The question is: what biaxial strain in the (11-20) plane brings the Fermi velocity of ZnNiSn2 (P-3m1) to 9.10 ×10⁵ m/s, to within 0.01 ×10⁵ m/s? The calculations use PBEsol in VASP. The available settings are -1.5, -1, -0.5 and 0 %. Values between them cannot be run.

At 0 %, the first run gives 8.91 ×10⁵ m/s. The result of the first run, made at the edge of the range of settings, was below the target. This leaves settings on one side only. Of these, -0.5 % is run next, with the result 8.98 ×10⁵ m/s.

The linear estimate from the last two runs is about -1.36 %. At -1.5 %, the nearest available setting, the result is 9.10 ×10⁵ m/s. This is within the tolerance, so the search ends.